Task: find the share of Sb replaced by As at which Al8In2Sb5P5 (Cm) has a formation energy of −0.25 eV/atom, give or take 0.01 eV/atom. Each run uses PBEsol in CP2K. The available settings are 0, 20, 60, 80 and 100 %. No others can be run.

The first run is at 80 %. It gives −0.39 eV/atom.
That is too low. One run cannot show which way to go, so we try a second setting, at 100 %. It gives −0.43 eV/atom.
Wrong direction. The next run is at 60 %, on the other side, and gives −0.35 eV/atom.
Right direction, too small a step. The next run is at 20 %, further on, and gives −0.28 eV/atom.
A straight line through the last two runs reaches the target at about 3 %. The nearest setting available is 0 %. It gives −0.25 eV/atom.
The result falls within the tolerance. No further runs are needed.